Calculations with PBEsol+DMFT in w2dynamics are run on one candidate at a time to find which of 9 crystals of three elements has a maximum lasting d-shell moment of 1.80 μB, within 0.10 μB. The calculations start from crystal structures that had previously been relaxed with r2SCAN. DMFT describes the paramagnet at 600 K. The table below shows the maximum instantaneous d-shell moment of every candidate, as known from earlier calculations.

| candidate | structure | max. instantaneous moment of a d shell (μB) |
|---|---|---|
| TiRhAs | half-Heusler | 1.556 |
| Mn4C3O | R-3m | 3.231 |
| Mn2CoGe | F-43m | 3.532 |
| Al3NiCu2 | P-3m1 | 0.919 |
| TiPbS3 | cubic perovskite | 1.463 |
| HfNiGe | P6_3mc | 1.012 |
| GaFe2Pt | F-43m | 2.805 |
| AlCoGe | half-Heusler | 1.311 |
| SrFeO2 | P4/mmm | 3.843 |

The choice of candidates followed a trend seen in earlier results for crystals of three elements, where a larger maximum instantaneous d-shell moment mostly comes with a larger maximum lasting d-shell moment.

1. For HfNiGe, the first crystal tried, the result is 0.01 μB.
2. That result is too low, so the next candidate is a crystal with a larger maximum instantaneous d-shell moment: GaFe2Pt, whose maximum instantaneous d-shell moment is 2.805 μB. It gives 2.62 μB.
3. That result is too high, so the next candidate is a crystal with a smaller maximum instantaneous d-shell moment: TiRhAs, whose maximum instantaneous d-shell moment is 1.556 μB. It gives 0.01 μB.

For this search, the expected maximum instantaneous d-shell moment lay between 1.556 μB and 2.805 μB, as indicated by the results so far and by the rule used to choose candidates. Since no untried candidate has a maximum instantaneous d-shell moment in that window, the search was ended there. The closest value came from GaFe2Pt, at 2.62 μB.